# Finding the strain along [11-20] under uniaxial stress at which Si3N4 (P31c) reaches a given minimum direct gap

I looked for the strain along [11-20] under uniaxial stress at which the minimum direct gap of Si3N4 (P31c) comes to 7.547 eV, within 0.009 eV, using GLLB-SC in GPAW. The structures used here were relaxed beforehand with PBE. Runs are possible only at -2.4, -1.6, -0.8 and 0 %.

The first run, at 0 %, gives 7.357 eV. With the first run at the limit of the range giving a value that was too low, every remaining setting lies on one side of it. Next in line was −1.6 %, which gave 7.500 eV.

A linear estimate through the last two runs gives about −2.13 %. −2.4 % is the nearest setting there, with 7.545 eV. That is within the tolerance of the target, so the search ends here.